The question here is the biaxial strain in its plane at which the film height of GaInSe2 (single layer) comes to 5.087 Å, within 0.008 Å. It is answered by calculations with MACE-MPA-0 in MACE 0.3.16. Calculations can be done at 0, +1, +2 and +4 % and at no other setting.

The first run, at +2 %, gives 5.046 Å.

With the value too low and the direction unknown after one run, the next run is at +4 %. It yields 4.967 Å.

By a linear estimate from the last two runs, the target lies at about +1.0 %. The next run is at +1 %, the nearest available setting, and gives 5.084 Å.

This agrees with 5.087 Å to within the tolerance, and the search is complete.

Every run described above is included in the table below, which keeps the order in which the runs were made.

\begin{tabular}{lr}
\hline
strain (\%) & height (Å) \\
\hline
2 & 5.046 \\
4 & 4.967 \\
1 & 5.084 \\
\hline
\end{tabular}